We search 9 crystals that contain phosphorus for one with a Young's modulus of 79 GPa, allowing 1 GPa either way. Each candidate is calculated on its own, with GFN1-xTB in tblite. Earlier calculations give us the mean nearest-neighbour distance of every candidate, listed here:

| candidate | mean nearest-neighbour distance (Å) |
|---|---|
| Ga2In3P5 (I-4m2) | 2.486 |
| AlGa2As2P (C2) | 2.423 |
| In6SbAsP4 (C2) | 2.605 |
| Al5InP6 (Pmm2) | 2.415 |
| Al2Ga2InAsP4 (Cm) | 2.401 |
| AlGaAsP (Pm) | 2.403 |
| Ga2InP3 (Imm2) | 2.439 |
| B4P3N (Pm-3m) | 2.114 |
| GaInAsP (P-4m2) | 2.490 |

We can use a trend seen in earlier results for crystals that contain phosphorus. Those with a larger mean nearest-neighbour distance mostly have a lower Young's modulus, which tells us where to look.

We begin with B4P3N, and the result is 324 GPa.

The value is above the target. We move to a larger mean nearest-neighbour distance and pick GaInAsP, with 2.490 Å, which gives 69 GPa.

The linear estimate from the last two results is a mean nearest-neighbour distance of about 2.475 Å. Among those left, Ga2In3P5 is nearest at 2.486 Å, and its result is 81 GPa.

Here the search comes to an end without a hit. To see why, look at the range: based on what we have computed and the rule behind the search, the mean nearest-neighbour distance should sit between 2.486 Å and 2.490 Å. Every candidate still left lies outside it. Of the crystals we did compute, Ga2In3P5 came closest, with 81 GPa.